The target here is a density of 21.39 g/cm³ for Re (hcp), accepted within 0.04 g/cm³. Runs at different values of the pressure are calculated with PBE in SIESTA until one meets it. The set of settings for which runs can be carried out is fixed to 0, 5, 10 and 15 GPa.

The starting point is 0 GPa, and the result there is 20.63 g/cm³. The next setting follows from the fact that pressure raises the density. Since the value so far is too low, the run is made at 10 GPa, and the result is 21.15 g/cm³. A linear estimate from the last two results places the target near 14.6 GPa. The next run is therefore at 15 GPa, the closest setting available, and it gives 21.38 g/cm³. With this result inside the tolerance, the workflow stops, having used three runs in total.

For reference, the following table gives each run in sequence, as it was performed.

```json
[
  {"pressure (GPa)": 0, "density (g/cm³)": 20.63},
  {"pressure (GPa)": 10, "density (g/cm³)": 21.15},
  {"pressure (GPa)": 15, "density (g/cm³)": 21.38}
]
```